### The minimum direct gap of Al2PN (P3m1) as a function of thickness of a film with (11-20) faces

This section locates, by PBE calculations in Quantum ESPRESSO, the thickness of a film with (11-20) faces for which the minimum direct gap of Al2PN (P3m1) equals 2.736 eV within 0.080 eV. Calculations are available only at 3.5, 5.2, 7 and 8.7 Å.

A first run at 5.2 Å returns 1.625 eV. The value is too low. One run cannot indicate the direction, so we add a second run at 8.7 Å, which gives 1.117 eV.

The change went the wrong way. Reversing to 3.5 Å gives 2.701 eV. With this, the search for 2.736 eV is complete after three runs.